### Searching among crystals that contain boron for a given effective electron mass

Which of the 12 crystals that contain boron has an effective electron mass of 0.655 mₑ, within 0.010 mₑ? We calculate the effective electron mass of one candidate after another with r2SCAN in VASP.

The following table gives the minimum direct gap of every candidate, as found in earlier calculations.

```
candidate,structure,minimum direct gap (eV)
BAsO4,I-4,5.85
B3AsP2,I-4m2,1.27
GaB2P3,Imm2,1.06
GaBP2,R3m,1.53
InB2PN2,P3m1,0.56
Ga2BP3,I-4m2,0.94
Sc5BN6,P3m1,2.19
Al5BN6,R3,5.13
Al2InBP4,Cm,0.75
AgSiBO4,I-4,3.44
InB4Sb4P,I-4,1.37
Al2GaBAs4,Cm,0.54
```

Among crystals that contain boron, a larger minimum direct gap has mostly gone together with a larger effective electron mass in earlier results. This trend, which we apply only within crystals that contain boron, guides our choice. Beginning with Al2InBP4, we find an effective electron mass of 0.380 mₑ. Since the result is below the target, we turn to a crystal with a larger minimum direct gap, namely Al5BN6 (5.13 eV). It gives 0.353 mₑ. The result for Al5BN6 moved away from the target, against the rule of thumb, so the minimum direct gap is not all that counts. The search continues nonetheless. Since the result is below the target, we turn to a crystal with a larger minimum direct gap, namely BAsO4 (5.85 eV). It gives 0.649 mₑ. This crystal satisfies the target of 0.655 mₑ, which ends the search.